For PtS2 (CdI2 type), the share of S replaced by Sb is sought that brings the lattice parameter c to 4.9291 Å, within 0.0200 Å, using r2SCAN+rVV10 calculations in the unnamed code. Calculations are available only at 0, 2.78, 5.56 and 8.33 %.

Run one, at 8.33 %: 4.8205 Å. The opening run, at an extreme setting, gave too low a value. That leaves settings on a single side. Next is 2.78 %, with a result of 5.0011 Å.

Drawing a straight line through the last two points puts the target near 5.0 %. At 5.56 %, the nearest available setting, the value is 4.9208 Å. The value falls within the tolerance, and no further runs are needed.

The runs, in the order performed, are as follows.

| share replaced (%) | c (Å) |
|---|---|
| 8.33 | 4.8205 |
| 2.78 | 5.0011 |
| 5.56 | 4.9208 |